Calculations with PBE in ABINIT 10.8.3 are used to find which of 11 crystals that contain scandium has a formation energy of −0.85 eV/atom to within 0.09 eV/atom, treating one candidate at a time.

The following table gives, for each candidate, the mean nearest-neighbour distance taken from earlier calculations.

| candidate | mean nearest-neighbour distance (Å) |
|---|---|
| ScAlN2 (R-3m) | 2.1269 |
| ScVSi2O8 (I-4m2) | 1.7008 |
| Li2ScAsS4 (C2/m) | 2.5875 |
| ScIn3O6 (R3) | 2.1248 |
| ScGaN2 (R-3m) | 2.1868 |
| Cs2Sc2SO3 (R-3m) | 2.4602 |
| ScInN2 (P-4m2) | 2.1318 |
| YSc2InN4 (P4mm) | 2.2426 |
| Sc2GaInSe6 (P-3m1) | 2.6689 |
| YScAl2O6 (R32) | 1.9462 |
| LaScAl2O6 (P-3m1) | 1.9453 |

For crystals that contain scandium, the formation energy is mostly higher where the mean nearest-neighbour distance is larger, according to earlier results. This relation informs the selection. The first candidate is LaScAl2O6, with a calculated formation energy of −3.07 eV/atom. Because the result lies below the target, the choice falls on a crystal with a larger mean nearest-neighbour distance, namely Sc2GaInSe6 (2.6689 Å). The calculated value is −0.90 eV/atom. This satisfies the tolerance, so the crystal is the one sought. The search required two runs in total.